What strain along [0001] under uniaxial stress brings the transverse strain of CoPd (WC type) to -0.195 %, within 0.040 %? This was settled by calculations with r2SCAN, using VASP 6.6.1. The settings at which runs are possible are limited to -1.5, -0.75, +0.75 and +1.5 %.

The search was started at -1.5 %, where 0.387 % was obtained. It is known that a crystal that is stretched in one direction usually shrinks across it. With the current value too high, the search was therefore moved to +0.75 %, where -0.184 % was found. The tolerance is met by this value, so the search was concluded.